**Searching crystals that contain yttrium for a given formation energy**

Question: which of 8 crystals that contain yttrium has a formation energy of -0.670 eV/atom, within 0.100 eV/atom? The formation energy is calculated with PBEsol in VASP 6.6.1, one candidate at a time.

Earlier calculations give the mean nearest-neighbour distance of each candidate:

| candidate | mean nearest-neighbour distance (Å) |
|---|---|
| YSc3In2N6 (C2/m) | 2.26 |
| YGaSb2 (C222_1) | 2.86 |
| YSe (rock salt) | 2.85 |
| YAlO3 (I4/mcm) | 1.96 |
| YSc3B4O12 (R32) | 1.53 |
| Y3CuAu2 (P-3m1) | 2.99 |
| NaYNi4Si2 (P-6m2) | 2.43 |
| LaYRu6B4 (P6/mmm) | 2.31 |

Earlier data on crystals that contain yttrium help here. Those with a larger mean nearest-neighbour distance tend to have a higher formation energy. So the mean nearest-neighbour distance points to the next candidate.

The first candidate is YSe. Its formation energy comes out at -1.853 eV/atom.

The value falls short. The choice moves to a larger mean nearest-neighbour distance: Y3CuAu2, at 2.99 Å. It gives -0.655 eV/atom.

The result is within the tolerance. The search ends with this crystal.